Determination of the share of O replaced by N that yields a prescribed gap between filled and empty levels in SiO2 (C2)

A sequence of runs with HSE06@PBE in GPAW 26.7.0 is carried out to identify the share of O replaced by N at which the gap between filled and empty levels of SiO2 (C2) equals 2.56 eV within 0.03 eV. Prior to these calculations, the structures were relaxed with r2SCAN. The settings considered here are restricted to 0, 4.17, 6.25 and 12.5 %.

Starting at 4.17 %, the calculation gives 2.72 eV.

Since the value is too high and the direction of change is not yet known, a second calculation is carried out at 6.25 %, yielding 2.65 eV.

The last step went in the right direction but not far enough, so 12.5 % is tried next. It gives 2.57 eV.

With this value, the target of 2.56 eV is met within the tolerance, so the search was ended after three runs.